**Search over biaxial strain in the (001) plane for a specified mean nearest-neighbour distance of Al2In4As3P3 (Pmm2)**

At what biaxial strain in the (001) plane does Al2In4As3P3 (Pmm2) have a mean nearest-neighbour distance of 2.472 Å, within 0.001 Å? This is determined by calculation, using PBEsol in GPAW. The settings that can be calculated are -3, -2, -1 and 0 %. Values in between cannot be run.

A first calculation at 0 % yields 2.496 Å.

The result stands too high, and stretching a crystal usually moves its atoms apart. On that basis −2 % is chosen next and gives 2.480 Å.

A straight line through the last two runs suggests −3.0 %. The nearest setting that can be used is −3 %, giving 2.472 Å.

That lies within tolerance, and no further runs are needed.